# Screening of films with (11-20) faces for a given surface energy

Task: find which of 13 films with (11-20) faces has a surface energy of 2.13 J/m², within 0.09 J/m². The surface energy is calculated for one candidate at a time with r2SCAN in the unnamed plane-wave code. Table of mean nearest-neighbour distances for all candidates, taken from earlier calculations:

| candidate | crystal structure | film | mean nearest-neighbour distance (Å) |
|---|---|---|---|
| Ta2BP(11-20) | R-3m | 5.0 Å | 2.2909 |
| Cd2Hg2Te3Se(11-20) | R3m | 11.6 Å | 2.7329 |
| SrMg2As2(11-20) | P-3m1 | 17.6 Å | 2.7463 |
| HfWN2(11-20) | P-6m2 | 7.3 Å | 2.1138 |
| Si3C(11-20) | R3m | 13.2 Å | 1.9993 |
| ScAlGaN3(11-20) | P3m1 | 8.1 Å | 1.9025 |
| TaNbC2(11-20) | P-6m2 | 5.6 Å | 2.0778 |
| GaInP2(11-20) | P3m1 | 10.0 Å | 2.3894 |
| SnPbTeS(11-20) | R3m | 4.4 Å | 2.7247 |
| In2S3(11-20) | R-3c | 13.1 Å | 2.5343 |
| TiAl4(11-20) | R-3m | 7.3 Å | 2.7318 |
| NbSi2(11-20) | P6_422 | 4.0 Å | 2.5192 |
| MoSiC2(11-20) | P6_3mc | 4.7 Å | 1.8608 |

In earlier results for films with (11-20) faces, mean nearest-neighbour distances and surface energies mostly moved in opposite directions: a larger mean nearest-neighbour distance, a lower surface energy. This trend guides the selection here.

The search begins with Ta2BP(11-20), for which the result is 2.58 J/m².

Since the result is above target, NbSi2(11-20) is chosen for its larger mean nearest-neighbour distance of 2.5192 Å. It gives 2.10 J/m².

The value agrees with 2.13 J/m² within tolerance, which identifies this crystal as the one being searched for.